To find out which biaxial strain in the (0001) plane gives AgInTe2 (P3m1) an in-plane stress of 1.19 GPa, within 0.10 GPa, we carry out a series of PBEsol calculations in CP2K. Calculations are available only at the following settings: -1.6, -0.8, +0.8 and +1.6 %.

Starting at +0.8 %, the result is 0.60 GPa. The value so far is too low. Since more stretching needs more tensile stress, the next setting to try is +1.6 %, which gives 1.20 GPa. This is within the tolerance, so the search ends here after two runs. Interpolated between the runs, the setting for exactly 1.19 GPa is about +1.587 %.